### A target elastic constant C12 among crystals of three elements

Which of 14 crystals of three elements has an elastic constant C12 of 250.96 GPa, within 8.00 GPa? The elastic constant C12 is calculated with SevenNet-0 in SevenNet 0.13.0 for one candidate at a time. For each candidate, the volume per atom is known from earlier calculations and is given below.

| candidate | volume per atom (Å³) |
|---|---|
| AlIn2As3 (P3m1) | 27.544 |
| TaNbCo2 (P4/mmm) | 14.749 |
| SrScCu10 (P6/mmm) | 14.989 |
| MgTiO3 (R3c) | 10.552 |
| Ta5NbN6 (P-6) | 11.598 |
| VGaO3 (R-3) | 10.396 |
| LiGaS2 (R3m) | 20.730 |
| YbPbTe2 (R-3m) | 33.820 |
| Co2NiGe6 (P-3m1) | 15.396 |
| Ga5InP6 (R3) | 21.685 |
| Mg5HgO6 (P-6m2) | 12.737 |
| TaCuW2 (P4mm) | 15.479 |
| HfSi3C4 (P3m1) | 11.685 |
| TaVC (P3m1) | 12.853 |

For crystals of three elements, earlier results indicate that the volume per atom and the elastic constant C12 mostly move in opposite directions: a larger volume per atom tends to accompany a smaller value of elastic constant C12. The choice of candidates follows this.

Starting with YbPbTe2, the elastic constant C12 is found to be 17.26 GPa. The result lies below the target. The search therefore moves to Ta5NbN6, whose volume per atom is smaller at 11.598 Å³, and obtains 254.22 GPa. With this result the search for a crystal matching 250.96 GPa is complete.